# Candidates for a target band gap among crystals of space group P1

This memo records a search among 11 crystals of space group P1 for a band gap of 1.701 eV within 0.090 eV, calculating one candidate at a time with AM05 in SIESTA 5.4.2. Structures: relaxed in advance with PBEsol, not with the method used for these values.

For guidance, the already known mean atomic mass of the candidates is tabulated below.

```
candidate	mean atomic mass (u)
PdPt3Si2Ge2	112
Sc2GeTe2Se2	82
Al2Ga3InAs2N4	49
In4Se5S	89
MgHf2CdFe4Re4	122
HfTa2Nb2C5	79
TaNb3N4O4	48
In2Se2S	84
TiGe3N4O2	35
Ti3GeN4O2	30
Ta3NbN4O4	63
```

Guide for crystals of space group P1: a higher mean atomic mass mostly means a smaller band gap, according to earlier results.

1. In4Se5S is calculated first. Its band gap is 1.081 eV.
2. Since the value falls short of the target, Ta3NbN4O4 is chosen next for its lower mean atomic mass of 63 u. Result: 1.714 eV.

Ta3NbN4O4 gives 1.714 eV, which meets the target. Search complete.